The target is an in-plane stress of −1.958 GPa (within 0.200 GPa) for SiO2 (P3_121). Calculations with PW91 in SIESTA locate the required biaxial strain in the (0001) plane. The accessible settings are limited to -2.4, -1.2, +1.2 and +2.4 %.

Initially, at −1.2 %, the value is −0.890 GPa. The value so far is too high. Since more stretching needs more tensile stress, the next run uses −2.4 % and gives −2.017 GPa. Agreement with the target of −1.958 GPa is within the tolerance, which concludes the search after two runs.